## A crystal of the required band gap among crystals of space group Cm

We searched among 13 crystals of space group Cm for one with a band gap of 0.915 eV, within 0.080 eV, calculating the band gap of one candidate at a time with PBE in Quantum ESPRESSO. We took the crystal structures as previously relaxed with PBEsol.

For every candidate, the mean atomic mass had been known beforehand. The table below gave it.

| candidate | mean atomic mass (u) |
|---|---|
| GaIn2Sb3 | 110.8 |
| TiNb2VS8 | 45.1 |
| MgZn2CdO4 | 41.4 |
| Al2InN3 | 35.1 |
| MgZnO2 | 30.4 |
| Tl5BiSb4 | 171.8 |
| Cd10Se9S | 93.3 |
| Pt8Si5Ge3 | 119.9 |
| MgGeO3 | 29.0 |
| Sc2GaN3 | 33.6 |
| AlIn2AsP2 | 65.6 |
| Al4GaBN6 | 22.7 |
| ZrHfN2O | 62.7 |

For crystals of space group Cm, earlier results indicated that a higher mean atomic mass mostly went with a smaller band gap. We used this to choose among the candidates.

The first candidate was Al2InN3, whose band gap came out as 1.680 eV. Since the last result was too high, a candidate with a higher mean atomic mass was taken. For AlIn2AsP2 (65.6 u), 0.931 eV was obtained. With the value inside the tolerance around the target of 0.915 eV, this crystal was the answer, found after two runs.